At which biaxial strain in the (001) plane does the minimum direct gap of BaS (rock salt) reach 3.177 eV, within 0.004 eV? Calculations with HSE06@PBE in GPAW answer this. The crystal structures had been relaxed beforehand with PBEsol. Calculations can be done at -2, -1, 0, +1 and +2 % and at no other setting.

At 0 %, the first run gives 3.159 eV. This is too low, and one run does not show which way to go, so a second run is made at -1 %. It gives 3.092 eV.

Moving the other way, since the last step led away from the target, the next run at +1 % gives 3.169 eV. The last step went the right way but not far enough, so the next run is at +2 %, further on. It gives 3.179 eV. This agrees with 3.177 eV to within the tolerance, and the search is complete.

The runs discussed so far appear in the table below, in chronological order.

```
strain (%)  minimum direct gap (eV)
0                             3.159
-1                            3.092
1                             3.169
2                             3.179
```